# Identifying a crystal with a specified effective hole mass among crystals that contain germanium

The effective hole mass of 13 crystals that contain germanium is calculated one candidate after another with rev-vdW-DF2 in Quantum ESPRESSO, until one is within 0.050 mₑ of 0.210 mₑ.

The following table gives the band gap of every candidate. These values come from earlier calculations.

```
candidate          band gap (eV)
MgGeO2 (Cmc2_1)              1.8
Ge3SnI8 (P-6m2)              1.2
Ge4SeS3 (Pm)                 1.0
Ge3SnSe4 (P2_1/m)            0.5
TlGeF3 (P2_1/m)              3.3
GeSiO3 (R-3)                 2.9
MgTi2GeO6 (R3)               1.7
Ge2Bi3SbTe8 (Pm)             0.5
GeSnBi4Te8 (C2/m)            0.4
Ge4Se3S (P2_1)               0.8
YGe2SbTe5 (P3m1)             0.5
ScGe2BiTe5 (P3m1)            0.6
Ge2OF2 (C2/m)                3.3
```

The choice was guided by earlier results for crystals that contain germanium, in which a larger band gap mostly comes with a larger effective hole mass.

1. YGe2SbTe5 is calculated first. Its effective hole mass is 0.152 mₑ.
2. Because the result is too low, ScGe2BiTe5 is calculated next, as its band gap of 0.6 eV is larger. It gives 0.172 mₑ.

This crystal is therefore the one that was looked for.